# Finding the share of K replaced by Ba that gives K (bcc) a chosen volume per atom

The task here is to find the share of K replaced by Ba that brings the volume per atom of K (bcc) to 72.01 Å³, with a tolerance of 0.50 Å³. The answer comes from calculations with optB88-vdW using CP2K. Calculations are available only at the following settings: 0, 25, 50, 75 and 100 %.

At 25 %, the first calculation gives 68.61 Å³. The value is too low. Since one run cannot tell us in which direction to move, we try a second setting, 75 %, and obtain 64.33 Å³.

The direction was wrong, so we go the other way, to 0 %. The result is 72.20 Å³. This lies close enough to the target, and we stop here.